### Finding the strain along [001] under uniaxial stress that gives SrTiO3 (Amm2) the wanted density

I want to find the strain along [001] under uniaxial stress at which SrTiO3 (Amm2) has a density of 5.033 g/cm³, to within 0.010 g/cm³. The runs use PBE in VASP. For reference, the settings that can be run are -3, -1.5, 0, +1.5 and +3 %. Values in between cannot be computed directly.

The first run, at 0 %, gives 4.941 g/cm³.

The value so far is too low. Since stretching a crystal usually lowers its density, the next run moves to −3 %, which gives 5.035 g/cm³.

With this result inside the tolerance, the search is complete after two runs.

By interpolation, the value would be exactly 5.033 g/cm³ near −2.94 %.